Tuning the mean nearest-neighbour distance of TaNb4VN6 (P4/mmm) by means of the pressure

At what pressure does the mean nearest-neighbour distance of TaNb4VN6 (P4/mmm) reach 2.0968 Å, to within 0.0008 Å? This is answered with a series of MACE-MPA-0 calculations in MACE. No intermediate settings are available, as runs are limited to 0, 2.5, 5 and 10 GPa.

A first calculation at 0 GPa returns 2.1127 Å. At this point the result is too high. It is known that pressure usually brings the atoms closer together, so the search moves to 5 GPa, obtaining 2.1043 Å. The last two runs, joined by a straight line, point to about 9.5 GPa. Running at the nearest available setting, 10 GPa, gives 2.0968 Å. This meets the target of 2.0968 Å within the tolerance, which concludes the search.